Finding a crystal with a chosen maximum zone-centre phonon frequency without LO shift among crystals of space group R3m

Which of 10 crystals of space group R3m has a maximum zone-centre phonon frequency without LO shift of 506.1 cm⁻¹, within 20.0 cm⁻¹? To answer this, the maximum zone-centre phonon frequency without LO shift is calculated for one candidate at a time with PBE in VASP.

For each candidate, the mean nearest-neighbour distance is already known from previous calculations and is tabulated below.

\begin{tabular}{lr}
\hline
candidate & mean nearest-neighbour distance (Å) \\
\hline
WSiC2 & 1.94 \\
Mg2Cd2Te3Se & 2.75 \\
SiGe3 & 2.44 \\
MgHfO3 & 2.00 \\
TaNbMo3 & 2.75 \\
BiSb & 3.03 \\
TiSnPb2O6 & 2.09 \\
Al4SbAs2P & 2.47 \\
CaBi2O4 & 2.32 \\
In2SbP & 2.66 \\
\hline
\end{tabular}

Previous work on crystals of space group R3m shows that a larger mean nearest-neighbour distance usually goes with a lower maximum zone-centre phonon frequency without LO shift. Within crystals of space group R3m, this serves as a guide when choosing which candidate to calculate.

For TaNbMo3, the first candidate, the maximum zone-centre phonon frequency without LO shift comes out at 237.2 cm⁻¹. The result is below the target, which points to a crystal with a smaller mean nearest-neighbour distance. CaBi2O4, whose mean nearest-neighbour distance is 2.32 Å, gives 498.8 cm⁻¹. The crystal sought has therefore been found, after two runs.